Using GPAW with PBEsol, we calculate the maximum atomic spin moment of one candidate at a time until one of the 8 films that contain nickel comes within 0.070 μB of 2.821 μB.

Earlier calculations provide the density of states near the Fermi level for all candidates, listed here.

| candidate | crystal structure | film | DOS within 0.2 eV of the Fermi level (states/eV per atom) |
|---|---|---|---|
| VNi2Si3(111) | – | 12 Å, V at the surface | 0.634 |
| FeNi2Pd2Pt(100) | C2 | 4.3 Å | 1.154 |
| Mn3Ni2S5(001) | – | 12 Å, Ni at the surface | 0.605 |
| Fe5Ni2(100) | C2/m | 12.2 Å | 1.113 |
| Co2NiPt(001) | – | 9 Å, Ni at the surface | 1.327 |
| FeCoNi(100) | I4mm | 6.1 Å | 1.004 |
| Fe2Ni(0001) | CdI2 type | 4.8 Å | 0.939 |
| Ni4Pt(100) | C2/m | 10.8 Å | 1.650 |

Earlier results for films that contain nickel show that those with a higher density of states near the Fermi level mostly have a smaller maximum atomic spin moment. We use this to guide the choice.

We start with Fe5Ni2(100). Its maximum atomic spin moment is 2.594 μB. To bring the result up, we pick a crystal with a lower density of states near the Fermi level, namely FeCoNi(100) at 1.004 states/eV per atom. The calculation gives 2.814 μB. That is within the tolerance, so this crystal is the one we wanted.